At which biaxial strain in the (001) plane does NiAs2 (Pnnm) attain an in-plane stress of -3.3 GPa (tolerance 0.3 GPa)? This is addressed with PET-MAD-S 1.6 calculations performed in UPET 0.3.1. Calculations are available only at the following settings: -1.6, -0.8, +0.8 and +1.6 %.

The search starts at +1.6 %, giving 3.0 GPa. It is known that more stretching needs more tensile stress. As the value so far is too high, the search moves to +0.8 %, which gives 1.6 GPa. A straight line through the last two runs reaches the target at about -2.00 %. The nearest available setting, -1.6 %, gives -3.5 GPa. With this result inside the tolerance, the search concludes after three runs.